**Search over biaxial strain in the (001) plane for a target density in ZrHfGe2O8 (I-4)**

Objective: a density of 7.110 g/cm³ ± 0.020 g/cm³ for ZrHfGe2O8 (I-4), reached by adjusting the biaxial strain in the (001) plane. Method: SevenNet-0, run in SevenNet. The available settings are limited to -2, -1, 0, +1 and +2 %, and no runs are possible in between.

The first run, at 0 %, gives 7.032 g/cm³.

The result so far is too low, and stretching a crystal usually lowers its density. On that basis the search continues with -1 %, which returns 7.110 g/cm³.

That meets the target of 7.110 g/cm³ within the set tolerance, so no further runs are needed.